A lattice parameter c of 10.323 Å, within 0.010 Å, is targeted for BiSbTe3 (R3m) by varying the share of Te replaced by S. All runs were made in VASP with PBE+D3(BJ). It should be kept in mind that calculations are possible at 0, 33.3, 50, 83.3 and 100 % and at no other settings.

At 33.3 %, a value of 10.295 Å is obtained. Too low a value is obtained. To find the direction, a further run was made at 50 %, with a result of 9.958 Å.

The change was in the wrong direction, so the next run was made on the other side, at 0 %. This gives 10.328 Å. The target of 10.323 Å is thus met within tolerance, and the search stops here.